Task: find which of 12 films that contain indium has a band gap of 0.631 eV, within 0.040 eV. The band gap is calculated for one candidate at a time with PBEsol in VASP.

The following mean nearest-neighbour distances come from earlier calculations on the candidates.

```
candidate        crystal structure                    film  mean nearest-neighbour distance (Å)
GaInN2(010)                 Pmc2_1                  11.7 Å                                 1.98
InCo2Sb(100)                  C2/m                  18.1 Å                                 2.51
Al2InSb3(100)                I-4m2                   8.9 Å                                 2.69
Ga2InAs3(010)               Cmc2_1                   7.1 Å                                 2.45
YSc3InN5(010)                 Imm2                   4.6 Å                                 2.18
Ba3In2O6(101)               I4/mmm                   8.2 Å                                 2.23
GaIn2(010)                    Fmmm                   4.8 Å                                 3.01
Sc3AlInN5(110)                I4mm                   8.9 Å                                 2.11
In5AsP2N2(100)               I-4m2                   3.9 Å                                 2.25
LiInSn(110)           half-Heusler                  11.8 Å                                 2.87
In10Ag2Hg3(100)                  –  9 Å, Ag at the surface                                 2.97
InN(001)                 rock salt                   9.3 Å                                 2.30
```

Earlier results for films that contain indium indicate that those with a larger mean nearest-neighbour distance mostly have a smaller band gap, and the search uses this.

First, Ga2InAs3(010) is calculated. Its band gap is 1.020 eV. The result lies above the target, so the search moves to a larger mean nearest-neighbour distance. Al2InSb3(100), at 2.69 Å, gives 0.640 eV. With this crystal the target 0.631 eV is met, and the search ends after two runs.